## Which of the crystals that contain lithium reaches the wanted minimum direct gap?

Which of 11 crystals that contain lithium has a minimum direct gap of 7.895 eV, within 0.200 eV? We calculate the minimum direct gap one candidate at a time with HSE06@PBE in GPAW. The crystal structures come from an earlier relaxation with PBEsol.

The table below lists the mean atomic mass of each candidate, which is already known.

| candidate | mean atomic mass (u) |
|---|---|
| LiLaW2S8 (I-4) | 64.17 |
| Li3TaNb2O9 (Cmmm) | 35.44 |
| NaLiB2H8 (Amm2) | 4.97 |
| Na2LiN3O6 (Imm2) | 15.91 |
| Li2PNO2 (Cmc2_1) | 15.14 |
| K2LiInCl6 (P4/mmm) | 41.27 |
| K2Li2I2O (I4/mmm) | 51.70 |
| Li7SbO6 (R3) | 19.02 |
| LiZnSb (half-Heusler) | 64.69 |
| Li4SiGeO6 (Cm) | 18.71 |
| LiNbO3 (R-3) | 29.57 |

Earlier results for crystals that contain lithium show that those with a higher mean atomic mass mostly have a smaller minimum direct gap, and this guides the choice.

Our first calculation, for LiLaW2S8, yields a minimum direct gap of 1.821 eV. The last value lies below the target, so the next candidate needs a lower mean atomic mass. We choose NaLiB2H8 (4.97 u), which gives 7.902 eV. This crystal is the one the search looks for, so it ends here.